Target: a minimum direct gap of 0.758 eV for AlBPN (P-6m2), within 0.006 eV. Setting varied: biaxial strain in the (0001) plane. Each run is calculated with HSE06@PBE in GPAW 26.7.0. A prior relaxation with PBE+D3(BJ) provided the crystal structures for these calculations. Calculations can be performed at -2, -1, 0, +1 and +2 % only.

The first run, at 0 %, gives 0.787 eV.

The value is above the target, and the direction is not yet known. A second run is made at +1 %, giving 0.812 eV.

Drawing a straight line through the last two results puts the target near -1.2 %. The next run uses -1 % and gives 0.758 eV.

That lies within the tolerance, which ends the search.